## Screening of crystals of space group P-4m2 for a given minimum direct gap

Task: find which of 11 crystals of space group P-4m2 has a minimum direct gap of 0.540 eV, within 0.060 eV. The minimum direct gap is calculated for one candidate at a time with PBEsol in VASP. The mean nearest-neighbour distance of each candidate is known from earlier calculations and is listed below.

| candidate | mean nearest-neighbour distance (Å) |
|---|---|
| Si3Ge | 2.368 |
| Y3GaN4 | 2.162 |
| Zr2HfSiO8 | 1.982 |
| ZnCdSe2 | 2.501 |
| TaAsO4 | 2.027 |
| AlGa7N8 | 1.937 |
| ZnBeS2 | 2.170 |
| YScN2 | 2.151 |
| ZrSnS4 | 2.511 |
| In6AsP5 | 2.556 |
| LaNbO4 | 2.150 |

Earlier results for crystals of space group P-4m2 show that those with a larger mean nearest-neighbour distance mostly have a smaller minimum direct gap. This guides the choice of candidates.

The first candidate is AlGa7N8. Its minimum direct gap comes out as 1.940 eV.

Too high. Moving to a larger mean nearest-neighbour distance, Si3Ge (2.368 Å) is calculated and yields 0.521 eV.

This is the crystal that was looked for, and the search ends.